At which biaxial strain in its plane does the density of states near the Fermi level of NbWSe3S (single layer) reach 0.51 states/eV per atom, within 0.01 states/eV per atom? We answer this with PBEsol calculations in GPAW. Only 0, +0.8, +1.6 and +3.2 % can be chosen as settings for a run.

The starting run at +0.8 % comes out at 0.62 states/eV per atom. We are above the target and need a second point to find the direction. At 0 % the result is 0.66 states/eV per atom. Fitting a straight line through the last two results gives about +3.00 %. The next run is at +3.2 %, as close as we can get, and it gives 0.51 states/eV per atom. With this, we are within the tolerance of the target, and no further runs are needed.